The task is to set the biaxial strain in the (100) plane so that the strain normal to the plane of RbRu2Ge2 (Fddd) is -2.4 %, give or take 0.3 %. We use PET-MAD-S 1.6 calculations in UPET 0.3.1. The runs are limited to -2, -1, +1 and +2 %.

The first run is at +1 %. It gives -1.3 %.

The result was too high, so the setting had to change. From physics, a crystal that is stretched in a plane usually gets thinner across it. This points to +2 %, which gave -2.5 %.

This result is within the tolerance. The search took two runs in total.

To reach exactly -2.4 %, interpolation between the runs suggests a setting of about +1.92 %.